Ge2SnTe2Se (P-3m1): which biaxial strain in the (11-20) plane gives a density of 6.136 g/cm³, to within 0.010 g/cm³? Calculations with PBEsol in VASP should answer this. We are restricted to 0, +1, +2 and +3 %. Any other setting cannot be run.

At +2 % the result is 6.220 g/cm³. The result is too high, and stretching a crystal usually lowers its density. Moved to +3 % accordingly, which gives 6.135 g/cm³.

This is close enough to 6.136 g/cm³, so the search ends here, after two runs. The runs, interpolated, would give exactly 6.136 g/cm³ at about +2.99 %.